At what strain along [010] under uniaxial stress does the volume per atom of Ga5InAs2N4 (Cm) come to 15.72 Å³, within 0.02 Å³? Calculations with MACE-MPA-0 in MACE answer this. The available settings are limited to -3, -1.5, 0, +1.5 and +3 %.

The first run, at +3 %, gives 16.02 Å³. Our current value is too high, and stretching a crystal usually gives it more volume. The search therefore moves to 0 %, which gives 15.83 Å³.

A linear estimate from the last two runs points to about -1.7 %. The nearest setting we can use is -1.5 %, and it gives 15.73 Å³. That is within the tolerance, so the search ends here.